We look for the crystal among 12 films that contain chlorine whose electron affinity is 1.5 eV, within 0.1 eV, and calculate the electron affinity of one candidate at a time with HSE06@PBE in GPAW. The structures we use had previously been relaxed with a different method, PBE.

The following table reports the band gap of each candidate as known from earlier calculations.

```
candidate	crystal structure	film	band gap (eV)
Mg2ClF3(100)	–	9 Å, Cl at the surface	4.7
Li3AgBrCl3(100)	I4mm	12.9 Å	4.1
NaCl(110)	–	8 Å, Na at the surface	5.6
Ag3BrCl2(100)	Immm	8.0 Å	2.6
Ag2BrCl(11-20)	R-3m	8.1 Å	2.5
CsRbPtCl6(110)	F-43m	7.4 Å	3.6
Na5I2Cl3(100)	C2/m	12.3 Å	4.6
LiCl(10-10)	–	14 Å, Cl at the surface	7.1
BaSrCl4(110)	–	10 Å, Sr at the surface	5.8
BaSrCl2F2(110)	Imma	4.3 Å	6.8
Cs6IClO2(11-20)	P-6m2	8.1 Å	2.8
CsAgCl2(001)	Cmcm	5.8 Å	4.3
```

The search draws on a trend among films that contain chlorine: in earlier results, those with a larger band gap mostly show a smaller electron affinity.

1. First in line is Li3AgBrCl3(100), with a calculated electron affinity of 2.8 eV.
2. Since the value is too high, the search moves to BaSrCl4(110), whose band gap is larger at 5.8 eV. Its result is 1.6 eV.

The search therefore ends with this crystal, after two runs.